### Step by step: setting the minimum direct gap of GaSe (P-6m2) with the strain along [11-20] under uniaxial stress

Here we search for the strain along [11-20] under uniaxial stress that gives GaSe (P-6m2) a minimum direct gap of 0.47 eV, to within 0.02 eV. The calculations are done with LDA, using GPAW 26.7.0. The atomic positions and cell shapes come from an earlier relaxation with PBE+D3(BJ). The settings available to us are limited to -1.2, 0, +1.2 and +2.4 %, so the search has to stay within these values.

We begin at 0 %. This first run gives 0.58 eV. The value is above the target. With only one result, we do not yet know which direction lowers it, so we try +2.4 % next and get 0.36 eV. If we draw a straight line through the last two results, it meets the target at roughly +1.2 %. We take the closest available setting, +1.2 %, and get 0.47 eV. Because this is within the tolerance, the search is finished after three runs.